# Matching a chosen maximum zone-centre phonon frequency without LO shift among crystals of space group P1 that contain sulfur: a worked exercise

We are given 8 crystals of space group P1 that contain sulfur. We look for one whose maximum zone-centre phonon frequency without LO shift equals 568 cm⁻¹ to within 10 cm⁻¹. Each candidate is calculated separately with PET-OMat-S in UPET.

The table lists the volume per atom of each candidate. These values come from earlier calculations.

| candidate | volume per atom (Å³) |
|---|---|
| CuAg2HgAs2S6 | 22.4 |
| Li4SiGeS6 | 20.3 |
| TlAgTeS | 31.1 |
| ScAgTeS | 28.9 |
| ZnAg2HgAs2S6 | 22.8 |
| Ag4SiGeS6 | 22.3 |
| SnPb5Se2S4 | 27.7 |
| MgAg2HgAs2S6 | 23.1 |

For crystals of space group P1 that contain sulfur, earlier results link the volume per atom to the maximum zone-centre phonon frequency without LO shift. A larger volume per atom mostly comes with a lower maximum zone-centre phonon frequency without LO shift. The search follows this trend.

A first calculation for ScAgTeS yields a maximum zone-centre phonon frequency without LO shift of 343 cm⁻¹.

The last result lies below the target. We pick Ag4SiGeS6, since its volume per atom of 22.3 Å³ is smaller. Its result is 536 cm⁻¹.

A linear estimate from the last two results suggests a volume per atom of about 21.2 Å³. Among those left, Li4SiGeS6 is nearest, at 20.3 Å³. Its result is 568 cm⁻¹.

The result agrees with the target 568 cm⁻¹ within the tolerance. The search ends with this crystal after three runs.